Density among crystals that contain oxygen

This entry seeks, among 10 crystals that contain oxygen, one with a density of 6.91 g/cm³, within 0.10 g/cm³. The density is calculated for one candidate at a time with revTPSS in VASP.

Below, the candidates appear with their mean atomic mass, which is known in advance.

```
candidate,mean atomic mass (u)
CdO (rock salt),64
HgAs2O6 (P-31m),50
ScBiO3 (R-3c),60
TiV2WO8 (Pm),38
ScGaIn2O6 (R3),44
Sr2NbAlO6 (I4/m),39
SrCaSn2O6 (Fm-3m),46
KScSn2O6 (Amm2),42
ScAgO2 (P6_3/mmc),46
Mg4SO3 (Pm-3m),22
```

Among crystals that contain oxygen, a higher mean atomic mass has mostly gone with a higher density in earlier results, and the search uses this to choose. For Mg4SO3, the first candidate, the calculation gives 3.11 g/cm³. The value is below the target. A candidate with a higher mean atomic mass, ScBiO3 at 60 u, gives 7.56 g/cm³. Linear estimate: a mean atomic mass near 54 u. The closest remaining candidate is HgAs2O6, at 50 u, with a result of 6.97 g/cm³. Here the crystal that was looked for is found, and no further candidates are needed.